Searching tin-doped crystals for a target change in volume per atom

Which of 12 tin-doped crystals has a change in volume per atom of -0.8 %, within 0.1 %? We calculate the change in volume per atom for one candidate at a time, with PBE+D3(BJ) in GPAW. For each candidate, earlier calculations provide the distance to the site's neighbours. We list these values below.

| candidate | crystal structure | defect | mean distance to neighbours (Å) |
|---|---|---|---|
| Ga3InS4 | P3m1 | Sn-doped, cell of 32 atoms | 2.60 |
| Al4TeSeS2 | P3m1 | Sn-doped, cell of 32 atoms | 2.61 |
| InS | P6_3/mmc | Sn-doped, cell of 32 atoms | 2.67 |
| Ga4TeSe2S | P3m1 | Sn-doped, cell of 32 atoms | 2.76 |
| VBiSe4 | P-6m2 | Sn-doped, cell of 24 atoms | 2.77 |
| HfPtSe4 | P-3m1 | Sn-doped, cell of 24 atoms | 2.68 |
| Ga4TeSe3 | P3m1 | Sn-doped, cell of 32 atoms | 2.70 |
| Al3Ga5Se8 | P3m1 | Sn-doped, cell of 48 atoms | 2.70 |
| HfSe2 | CdI2 type | Sn-doped, cell of 27 atoms | 2.73 |
| AlPS4 | P-42c | Sn-doped, cell of 24 atoms | 2.59 |
| Bi2Sb2Te5Se | Cm | Sn-doped, cell of 30 atoms | 3.10 |
| RhAsI | P3m1 | Sn-doped, cell of 27 atoms | 2.61 |

We draw on earlier results for tin-doped crystals. In these, a larger distance to the site's neighbours mostly means a smaller change in volume per atom. That steers the choice. We start with Sn-doped Ga4TeSe2S. The result is 0.9 %. This is too high. So we pick a crystal with a larger distance to the site's neighbours: Sn-doped Bi2Sb2Te5Se, with 3.10 Å. It gives -1.0 %. We need a higher value, so we move to a smaller distance to the site's neighbours. Sn-doped VBiSe4 has 2.77 Å and gives -0.8 %. That matches the target of -0.8 %, and we stop here after three runs.